Using GPAW with PBEsol, runs for NiF2 (P4_2/mnm) at different values of biaxial strain in the (001) plane are made until the in-plane stress comes within 0.30 GPa of -1.58 GPa. Of all possible settings, only -1.6, -0.8, +0.8 and +1.6 % can be used in a run.

Run 1, at +1.6 %, comes out at 2.62 GPa. Result too high at this point. It is known that more stretching needs more tensile stress. Following that, +0.8 % was tried and gave 1.34 GPa. Fitting a straight line to the last pair of runs points to about -1.02 %. At -0.8 %, the nearest setting on offer, the result is -1.42 GPa. Close enough to -1.58 GPa. Done after three runs.

For reference, here are the runs above in the sequence they were carried out.

\begin{tabular}{lr}
\hline
strain (\%) & in-plane stress (GPa) \\
\hline
1.6 & 2.62 \\
0.8 & 1.34 \\
-0.8 & -1.42 \\
\hline
\end{tabular}